Suppose a band gap of 2.1 eV is required, within 0.1 eV. Which of 14 films that contain cadmium provides it? We calculate candidates one at a time, using the unnamed plane-wave code with PBEsol. The mean nearest-neighbour distance of each candidate is known from earlier calculations and is listed in the table below.

```
candidate         crystal structure                    film  mean nearest-neighbour distance (Å)
Zn4CdTe4Se(100)                Imm2                   4.3 Å                                2.508
Zn2CdSe2S(11-20)               P3m1                   8.1 Å                                2.369
ZnCdSe2(11-20)                  R3m                   8.3 Å                                2.451
Cd4HgTe5(100)                   I-4                  10.3 Å                                2.717
MgCd5SeS5(10-10)               P31m                  18.6 Å                                2.483
CdGeAsP(11-20)                  R3m                   4.1 Å                                2.359
MgCdHg3S5(100)                 Imm2                   6.2 Å                                2.462
Li2CdAg(110)                  F-43m                   6.9 Å                                2.696
ZnCdHg4Se6(010)                  Cm                  12.8 Å                                2.540
Cd2SeS(100)                  P4/nmm                  10.0 Å                                2.580
HfCd(110)                         –  9 Å, Cd at the surface                                2.966
Mg2CdSeS2(100)               Cmc2_1                  12.3 Å                                2.438
CdHgS2(100)                  Pna2_1                  14.3 Å                                2.482
CdSO4(100)                   Pmn2_1                  16.3 Å                                1.609
```

Among films that contain cadmium, earlier results show that the band gap is mostly smaller where the mean nearest-neighbour distance is larger. This rule guides the search. The first candidate is HfCd(110), whose band gap comes out as 0.0 eV. Too low, then. Next is CdGeAsP(11-20), whose mean nearest-neighbour distance of 2.359 Å is smaller, and it yields 1.1 eV. As the value falls short of the target, the next candidate should have a smaller mean nearest-neighbour distance. This is CdSO4(100), at 1.609 Å, which gives 3.0 eV. Here the search ends without a result. By the rule that guided it and the outcome of the three runs, the wanted mean nearest-neighbour distance lies between 1.609 Å and 2.359 Å. Since none of the untried candidates falls in that interval, there is nothing left to compute. The closest value obtained was 3.0 eV, for CdSO4(100).